We search 9 crystals of space group Im-3m for a longitudinal speed of sound of 6.89 km/s within 0.08 km/s, running PBEsol in GPAW for one candidate after another.

The table lists the volume per atom of each candidate, taken from earlier calculations.

| candidate | volume per atom (Å³) |
|---|---|
| Al4Co3Os | 11.998 |
| Sc4AgRh3 | 16.928 |
| Y3ScCu4 | 19.244 |
| Ta7Ag | 17.450 |
| Y4Cd3Hg | 24.885 |
| Y4CdHg3 | 24.761 |
| Sc4Ag3Rh | 18.445 |
| YSc3Cu4 | 17.457 |
| Al4CoOs3 | 13.043 |

Among crystals of space group Im-3m, a larger volume per atom has mostly gone with a lower longitudinal speed of sound in earlier results. The search uses this to pick candidates. The search begins with Y4Cd3Hg, whose longitudinal speed of sound is 3.75 km/s. The value falls short. Al4Co3Os, with a smaller volume per atom of 11.998 Å³, is tried next and gives 6.84 km/s. With this result, the sought crystal is found and the search is complete.